### Progress on finding the strain along [010] under uniaxial stress that gives AlGa2N3 (Imm2) the wanted minimum direct gap

Our aim was to locate the strain along [010] under uniaxial stress at which AlGa2N3 (Imm2) has a minimum direct gap of 2.86 eV, allowing a deviation of 0.01 eV, and we did this through a series of r2SCAN+rVV10+SOC calculations in the unnamed code. Only the settings -1, 0, +1 and +2 % were available for runs, and no values between them have been computed.

A first run at +1 % yielded 2.91 eV. Since the value was above the target and one run alone gave no indication of direction, we tried −1 % next and obtained 2.98 eV. Drawing a straight line through the two most recent results puts the target near +2.4 %. We therefore chose +2 %, which is as close as the settings allow, and found 2.86 eV. That is close enough to the target of 2.86 eV, and no further runs were needed.

To close this part of the report, the table below sets out each run in the order in which it was made.

```
strain (%)  minimum direct gap (eV)
1                              2.91
−1                             2.98
2                              2.86
```